### Selection of a crystal by estimated Vickers hardness from crystals of space group Fmm2

The task was to identify which of 8 crystals of space group Fmm2 has an estimated Vickers hardness of 13.34 GPa within 0.30 GPa. The estimated Vickers hardness was computed successively for individual candidates with PET-OMat-S in UPET 0.3.1.

Values of the volume per atom from earlier calculations are collected for all candidates in the following table.

```
candidate	volume per atom (Å³)
Al3BAs2P2	19.50
AlB3As2P2	14.99
Ga3InAs2N2	18.28
Al2Ga2Sb3As	28.43
SiGe4Sn3C8	13.44
In8AsN7	17.40
Al2GaIn5Sb2P6	26.33
Al2Ga5InSb2P6	23.60
```

The choice of candidates was guided by earlier results for crystals of space group Fmm2, in which a larger volume per atom mostly goes with a lower estimated Vickers hardness.

The calculation for In8AsN7, taken first, gives 7.06 GPa. Since the result is too low, SiGe4Sn3C8, whose volume per atom is smaller at 13.44 Å³, was calculated next, giving 17.74 GPa. Fitting a straight line to the last two points, the target corresponds to a volume per atom near 15.07 Å³. AlB3As2P2, at 14.99 Å³, is the nearest candidate left and yields 13.28 GPa. This agrees with the target of 13.34 GPa within the tolerance, so this crystal is the one sought, identified after three runs.